For Al4TeSe2S (P3), the biaxial strain in the (0001) plane that gives a mean nearest-neighbour distance of 2.4426 Å, within 0.0010 Å, is sought here with PET-OMat-S+D3(BJ) in UPET 0.3.1. Calculations can be carried out only at the following settings: -1, 0, +1 and +2 %.

Starting at 0 %, the result is 2.4334 Å. Because stretching a crystal usually moves its atoms apart, a value that is too low indicates which side to search next. The choice is +1 %, giving 2.4428 Å. The search is complete, since this value is within the tolerance.